I want the pressure at which Sr2TiSnO6 (P4/mmm) has a lattice parameter a of 5.5959 Å, to within 0.0040 Å. To find it, I run PBEsol calculations in VASP 6.6.1. Runs are only possible at 0, 2.5, 5 and 7.5 GPa.

My first calculation is at 5 GPa, and the result is 5.5715 Å. With the value too low, I use the fact that pressure usually shortens the lattice parameters and pick 2.5 GPa next. This gives 5.5961 Å. This is within the tolerance, so the search ends here after two runs. I estimate by interpolation between the runs that exactly 5.5959 Å corresponds to about 2.52 GPa.